### Search among crystals that contain bismuth for a target mean nearest-neighbour distance

This search runs through 11 crystals that contain bismuth one at a time, calculating the mean nearest-neighbour distance with PET-MAD-S 1.6+D3(BJ) in UPET, until one gives 2.9525 Å within 0.0100 Å.

The candidates and their known mean atomic masses:

```
candidate,structure,mean atomic mass (u)
LiBiTeO6,Imma,49
BiI3,R-3,147
Li3Bi,Fm-3m,57
AuBiCl4,C2/m,91
Bi4Te3SeS2,Cm,136
BiSbTe2Se,C2/m,133
BiSb3Te3S3,Cm,105
Ca2Mg4Bi3As,Cm,88
Al2InBi3,I-4m2,133
BiSbTe2S,R3m,124
BiSbI6,R3,137
```

The search is guided by earlier results for crystals that contain bismuth, in which a higher mean atomic mass mostly came with a larger mean nearest-neighbour distance.

1. First, Ca2Mg4Bi3As is calculated. Result: 2.8606 Å.
2. Below target, so the next candidate is BiSb3Te3S3, with a higher mean atomic mass of 105 u. It gives 2.6603 Å.
3. With BiSb3Te3S3, the value moved away from the target instead of toward it. The mean atomic mass is only a rough guide. The search proceeds. Since the value is below the target, the search moves to a higher mean atomic mass. BiSbI6, at 137 u, yields 3.0343 Å.
4. The value is too high. The candidate BiSbTe2S has a lower mean atomic mass, 124 u, and its result is 2.9202 Å.
5. The value is too low. The candidate BiSbTe2Se has a higher mean atomic mass, 133 u, and its result is 2.9550 Å.

With this result inside the tolerance, the crystal is identified and the search is complete after five runs.